Which of 11 crystals of space group Pmm2 has a maximum zone-centre phonon frequency without LO shift of 275.9 cm⁻¹, within 40.0 cm⁻¹? The maximum zone-centre phonon frequency without LO shift is calculated with rVV10 in the unnamed code, one candidate at a time. Here are the mean nearest-neighbour distances of all candidates, taken from earlier calculations.

| candidate | mean nearest-neighbour distance (Å) |
|---|---|
| InB3As2N2 | 1.6771 |
| AlB3As2N2 | 1.6386 |
| Ba2TaBiO6 | 2.1520 |
| Ga2B2AsN3 | 1.7275 |
| MnFePBr | 2.3392 |
| PtMo3Te8 | 2.7677 |
| GaB3As2N2 | 1.6444 |
| WMo3Te8 | 2.7655 |
| TaPb2BiO6 | 2.1082 |
| Si7C9 | 1.6968 |
| Sr2TaBiO6 | 2.1160 |

To choose among the candidates, we use what earlier results show for crystals of space group Pmm2: a larger mean nearest-neighbour distance mostly comes with a lower maximum zone-centre phonon frequency without LO shift. The first candidate is TaPb2BiO6, with a maximum zone-centre phonon frequency without LO shift of 776.5 cm⁻¹. Since the value lies above the target, we take WMo3Te8, whose mean nearest-neighbour distance is larger at 2.7655 Å. Its result is 271.5 cm⁻¹. That matches the target 275.9 cm⁻¹ within the tolerance, and the search ends after two runs.